Finding the thickness of a film with (11-20) faces at which ZnGeN2 (P3m1) reaches a target mean nearest-neighbour distance

Calculations with PBE in GPAW are used to determine the thickness of a film with (11-20) faces at which the mean nearest-neighbour distance of ZnGeN2 (P3m1) equals 1.8760 Å, within a tolerance of 0.0003 Å. The setup permits calculations at 4.8, 6.4, 8 and 9.6 Å, and no other values can be chosen.

The first run, at 9.6 Å, gives 1.8769 Å.

An initial value above the target, obtained at the limit of the range, left settings on only one side to try. Next was 8 Å: 1.8762 Å.

This agrees with the target of 1.8760 Å within the tolerance, which concludes the search after two runs.